At which biaxial strain in the (11-20) plane does the volume per atom of ZnCd7S8 (P3m1) come to 23.77 Å³, within 0.03 Å³? I tried to answer this with PBEsol calculations in GPAW 26.7.0. Only the following settings could be computed: -0.8, 0, +0.8 and +1.6 %.

I began with 0 %, which gives 23.93 Å³.

So far the value was too high. It is well established that stretching a crystal usually gives it more volume, so the next setting to try was -0.8 %, and it gave 23.76 Å³.

This is within the tolerance, so the search is over.